Which of 9 crystals of space group I2_12_12_1 that contain phosphorus has a lattice parameter a of 6.03 Å, to within 0.02 Å, is determined by calculating one candidate after another with PET-OMat-S in UPET. The following table gives the known mean atomic mass of each candidate.

| candidate | mean atomic mass (u) |
|---|---|
| InCuPI | 84.1 |
| Al3AgAsPTe2 | 68.7 |
| AlGa3As2P2 | 56.0 |
| Al3InAs2P2 | 50.9 |
| MgSnSbP | 73.9 |
| ZnGeSbP | 72.7 |
| AlBPN | 20.7 |
| MgSnBiP | 95.7 |
| ZnGeAsP | 61.0 |

Among crystals of space group I2_12_12_1 that contain phosphorus, earlier results indicate that the lattice parameter a is mostly larger where the mean atomic mass is higher. This trend was used in selecting candidates. For AlGa3As2P2, the first candidate, the lattice parameter a is calculated to be 5.62 Å. This result is too low, so a crystal with a higher mean atomic mass is taken next: ZnGeSbP, with a mean atomic mass of 72.7 u. It gives 5.77 Å. Since the value is too low, the search moves to a higher mean atomic mass. For InCuPI, with 84.1 u, 5.81 Å is obtained. With the result below the target, MgSnBiP is selected next for its higher mean atomic mass of 95.7 u. This yields 6.04 Å. This crystal is thus the one sought, and no further candidates were calculated. In total, four runs were made.